We require the share of La replaced by Y that brings the mean nearest-neighbour distance of LaCl3 (P6_3/m) to 2.8096 Å (tolerance 0.0100 Å). Runs were made with VASP at the PBE level. Runs are limited to 0, 25, 50, 75 and 100 %, and no intermediate settings are available.

A first calculation at 25 % yields 2.8888 Å. The result exceeds the target, but one run cannot show the trend. A second run at 75 % gives 2.7829 Å.

The target lies between the results at 25 % and 75 %, so the next run was at 50 %, between them. It gives 2.8089 Å. That is close enough to the target, and the search stops at this point.